**BeTe (zinc blende): solving for the pressure at a given density**

We want the pressure at which BeTe (zinc blende) has a density of 5.26 g/cm³, to within 0.01 g/cm³. The runs use PBEsol in GPAW 26.7.0. The available settings are 0, 0.5, 1, 1.5 and 2 GPa. There are no runs at any other setting.

At 0 GPa, the result is 5.14 g/cm³.

We know that pressure raises the density. With the current value too low, that points to 0.5 GPa, and the run there gives 5.18 g/cm³.

On a straight line through the last two results, the target sits at about 1.50 GPa. At 1.5 GPa, the nearest setting, we get 5.26 g/cm³.

This lies within the tolerance of the target, and the search is done.